The aim here is to find the biaxial strain in the (001) plane at which Cu2AgAu3Sn2 (Pm) has an in-plane stress of −2.9 GPa, to within 0.3 GPa. The runs were done with PBE in VASP. Bear in mind that we can only look at -3, -1.5, +1.5 and +3 %, since those are the settings for which runs can be done here.

A first calculation at +3 % yields 2.2 GPa. The value so far is too high. Since more stretching needs more tensile stress, the next setting to try is +1.5 %, which gives 1.2 GPa. From the last two runs, a linear estimate places the target at about −4.6 %. At −3 %, the closest available setting, the result is −3.0 GPa. This is within the tolerance of the target, so the search stops here after three runs.